# Finding the biaxial strain in the (11-20) plane at which CdS (wurtzite) reaches a target mean nearest-neighbour distance

The question is at which biaxial strain in the (11-20) plane the mean nearest-neighbour distance of CdS (wurtzite) reaches 2.5800 Å, within 0.0010 Å. This can be answered with calculations using CHGNet 0.3.0 in the chgnet package. The set of settings is fixed at -1.2, 0, +1.2 and +2.4 %, and runs outside that set are not possible.

The first run, at 0 %, gives 2.5714 Å. Here it helps to recall that stretching a crystal usually moves its atoms apart. The value is currently too low, so the next run uses +2.4 % and gives 2.5863 Å. From a straight line through the two most recent results, the target should be at about +1.4 %. The run at +1.2 %, as close as possible to that, gives 2.5803 Å. That is within tolerance of the target, so the search stops here.